The task: find which of 10 crystals that contain sulfur reaches a longitudinal speed of sound of 6.1 km/s, within 0.1 km/s, calculating one candidate at a time with PBEsol in VASP 6.6.1.

Earlier calculations give the volume per atom of each candidate:

```
candidate  structure  volume per atom (Å³)
Na4ZnCdS4       I222                 22.11
Zn2BeSeS2      I-4m2                 18.43
Al2SeS        Pmn2_1                 24.24
ZnHgS2         P-4m2                 22.15
AlInS3           R-3                 19.41
ZrHfSi2S2       Imma                 16.38
InTlTeS4         I-4                 25.94
CsBiS2          R-3m                 29.67
Cd3TeS2         P3m1                 27.71
Ni3S2            R32                 12.86
```

For crystals that contain sulfur, earlier results link a larger volume per atom to lower values of longitudinal speed of sound in most cases, which guides the choice of candidate. Calculated first, Na4ZnCdS4 gives 3.9 km/s. Too low. Moving to a smaller volume per atom, the next candidate is Ni3S2 (12.86 Å³), which yields 6.1 km/s. Being close enough to 6.1 km/s, this crystal ends the search.